### Biaxial strain in the (110) plane as a means of setting the density of Si (diamond)

The aim is to identify the biaxial strain in the (110) plane for which Si (diamond) exhibits a density of 2.254 g/cm³ within 0.005 g/cm³. The calculations employ PBE as implemented in VASP. In the present work, only the settings -1.5, -0.75, 0, +0.75 and +1.5 % were accessible to calculation.

A first calculation is made at 0 %, giving 2.282 g/cm³.
The current value is too high. As stretching a crystal usually lowers its density, the appropriate next setting is +1.5 %, for which the calculation returned 2.230 g/cm³.
A straight line through the last two runs reaches the target at approximately +0.81 %. The nearest available setting, +0.75 %, gives 2.256 g/cm³.
The value thus meets the target of 2.254 g/cm³ within the stated tolerance, and the search ends here after three runs.